The biaxial strain in the (001) plane at which SrZrO3 (Pnma) attains a density of 5.354 g/cm³, within 0.010 g/cm³, is sought through calculations with rigid-ion Morse in LAMMPS. Values exist only at 0, +0.75, +1.5 and +2.25 %, with no intermediate settings.

Initially, at 0 %, the value is 5.371 g/cm³. It is known that stretching a crystal usually lowers its density. As the value obtained so far is too high, +1.5 % is chosen next and yields 5.276 g/cm³. The target lies between the results at 0 % and +1.5 %, so +0.75 % is tried next, giving 5.323 g/cm³. The target of 5.354 g/cm³ lies between the results for the adjacent settings 0 % and +0.75 %, neither of which is within the tolerance. The search therefore ends without a match. The nearest result, 5.371 g/cm³, belongs to 0 %, and linear interpolation places the target at about +0.27 %.